## Which strain along [1-100] under uniaxial stress brings the density of Zn3CdS4 (P3m1) to its target value

Using PBEsol in the unnamed plane-wave code, we searched for the strain along [1-100] under uniaxial stress that brings the density of Zn3CdS4 (P3m1) to 4.443 g/cm³, with a tolerance of 0.004 g/cm³. The set of settings we were able to run comprises -2.4, -1.2, 0, +1.2 and +2.4 % and nothing else.

A first run at +1.2 % yielded 4.404 g/cm³. The value obtained so far was too low, and since stretching a crystal usually lowers its density, the search moved to 0 %, which gave 4.424 g/cm³. The last two runs, joined by a straight line, point to about -1.1 %. At -1.2 %, the nearest setting we could use, the calculation gave 4.445 g/cm³. The result matches the target of 4.443 g/cm³ within the tolerance, and with three runs made the search was finished.